We looked for the pressure that brings the minimum direct gap of ZnSnO2 (P4mm) to 1.60 eV (tolerance 0.03 eV), calculating with PW91 in FLEUR. The crystal structures had been relaxed beforehand with PBE+D3(BJ). Only 0, 2, 4 and 6 GPa can be used as settings for the runs.

A first calculation at 0 GPa yields 1.84 eV. Starting from an extreme setting gave a value above the target. That leaves only the settings on one side, and 4 GPa comes next, at 1.42 eV. The last two points, joined by a straight line, meet the target at about 2.3 GPa. We used 2 GPa, the nearest setting, which gives 1.59 eV. That is within the tolerance of the target, so the search stops here.